Using MACE with MACE-MPA-0, we search for the pressure giving Ba2ZrTiO6 (Pmm2) a density of 6.18 g/cm³, within 0.02 g/cm³. We can run at 0, 3, 6 and 9 GPa only.

The first run, at 0 GPa, gives 5.84 g/cm³. It is known that pressure raises the density. As the current value is too low, the search moves to 6 GPa and obtains 6.08 g/cm³.

The linear estimate from the last two runs is about 8.5 GPa. At 9 GPa, the nearest setting available, the result is 6.19 g/cm³. The target of 6.18 g/cm³ is thus met within the tolerance after three runs.